We look for the thickness of a film with (110) faces at which TiRu (CsCl type) has a density of states near the Fermi level of 0.72 states/eV per atom. A deviation of up to 0.01 states/eV per atom is accepted. The calculations use vdW-DF-cx in Quantum ESPRESSO. Before these calculations, the structures were relaxed with another method. That method was r2SCAN. Runs can be carried out at 6.5, 8.6, 10.8 and 12.9 Å and at no other settings.

At 10.8 Å, the first run gives 0.69 states/eV per atom. The result is below the target. A single run gives no direction. So a second run follows at 6.5 Å, and it gives 0.76 states/eV per atom.

Since the target lies between the results at 6.5 Å and 10.8 Å, the search moves to 8.6 Å. This gives 0.72 states/eV per atom. This value is close enough to 0.72 states/eV per atom. The search ends after three runs.